The task is to find the biaxial strain in the (001) plane at which Fe (bcc) has a Fermi velocity of 3.96 ×10⁵ m/s, within 0.01 ×10⁵ m/s. The runs use PBEsol in SIESTA. Runs can be made only at 0, +1, +2 and +3 %. Settings in between cannot be run.

At 0 %, the first run gives 4.10 ×10⁵ m/s. The first run used a setting at one end of the range. Its result was too high. Only settings on one side remain. The next run uses +1 % and gives 4.05 ×10⁵ m/s.

From the last two runs, a straight line puts the target at about +2.8 %. At +3 % the value is 3.82 ×10⁵ m/s. Draw a straight line through the last two results. It meets the target at roughly +1.8 %. Next run: +2 %, giving 3.96 ×10⁵ m/s. The tolerance is met. The search stops here.